## Searching among crystals that contain silicon for a crystal with a chosen minimum direct gap

The aim is to find which of 10 crystals that contain silicon has a minimum direct gap of 0.947 eV, within 0.200 eV, calculating one candidate at a time with evGW0@r2SCAN in VASP 6.6.1. These results rest on structures relaxed earlier with HSE06.

The table gives the known mean atomic mass of every candidate.

```
candidate           mean atomic mass (u)
SrGaSiH (P3m1)                        47
SiC (P6_3mc)                          20
SiGe (P6_3mc)                         50
ZnCu2SiTe4 (I-42m)                    91
SiGe5N8 (Pm)                          36
Si3Sn3N8 (C2)                         39
Zn2SiSnO6 (R3)                        37
ZrSiS4 (I4_1/amd)                     41
SiSn (P6_3mc)                         73
InCuSi2O6 (R3)                        33
```

For crystals that contain silicon, earlier results indicate that minimum direct gap mostly falls where mean atomic mass is higher. The search uses this to pick candidates.

Starting with SrGaSiH, the calculation gives 1.836 eV.

Too high. Next is SiSn, whose mean atomic mass of 73 u is higher, with a result of 1.018 eV.

That matches 0.947 eV closely enough, so the search stops after two runs.